Goal: among 8 crystals of space group Pm, find one whose Fermi velocity is 8.594 ×10⁵ m/s within 0.300 ×10⁵ m/s. Calculations use PBEsol in GPAW 26.7.0, one crystal at a time. The table lists the known mean atomic mass of every candidate.

```
candidate  mean atomic mass (u)
Ti2CoCu                   54.55
ScZrCu2                   65.82
In2CuSn                  102.97
Pb3Sb                    185.84
ZrTiNi2                   64.12
ZrNbNi2                   75.38
Zr2CoCu                   76.23
Nb2CoCu                   77.07
```

Among crystals of space group Pm, mean atomic mass and Fermi velocity mostly rise together: a higher mean atomic mass tends to mean a higher Fermi velocity. This guides our choice. For ZrNbNi2, the first candidate, the Fermi velocity is 1.898 ×10⁵ m/s. Too low. Next is Pb3Sb, whose mean atomic mass is higher, at 185.84 u. The result is 8.751 ×10⁵ m/s. This crystal fits, and the search is done after two runs.